## Search for a target density of states near the Fermi level among sheets that contain iron

Calculations with rev-vdW-DF2 in VASP 6.6.1 are used to identify, among 12 sheets that contain iron, a crystal with a density of states near the Fermi level of 1.02 states/eV per atom, within 0.02 states/eV per atom. Candidates are taken one at a time.

The candidates and their mean nearest-neighbour distances, taken from earlier calculations, are as follows.

| candidate | form | mean nearest-neighbour distance (Å) |
|---|---|---|
| Fe2AsI | 4 layers | 2.480 |
| VFeBr6 | single layer | 2.514 |
| FeS | single layer | 2.166 |
| MnFeTe2 | 2 layers | 2.572 |
| FeCuCl4 | single layer | 2.392 |
| Fe2SeS | single layer | 2.193 |
| FeI2 | parallel, I over I | 2.802 |
| Ga2FeS4 | single layer | 2.287 |
| Fe2PBr | single layer | 2.361 |
| VFe2Se4 | single layer | 2.457 |
| FeCuI4 | single layer | 2.729 |
| Fe2PCl | 2 layers | 2.317 |

Among sheets that contain iron, earlier calculations indicate that those with a larger mean nearest-neighbour distance generally also have a higher density of states near the Fermi level, and the selection was made on this basis. The first candidate is FeS, with a calculated density of states near the Fermi level of 0.51 states/eV per atom. To raise the result, a candidate with a larger mean nearest-neighbour distance is selected: Fe2AsI (2.480 Å), giving 0.64 states/eV per atom. The result lies below the target, so FeCuI4, whose mean nearest-neighbour distance is larger at 2.729 Å, is calculated next. It yields 1.03 states/eV per atom. Its value lies within the tolerance, and it is thus the crystal sought.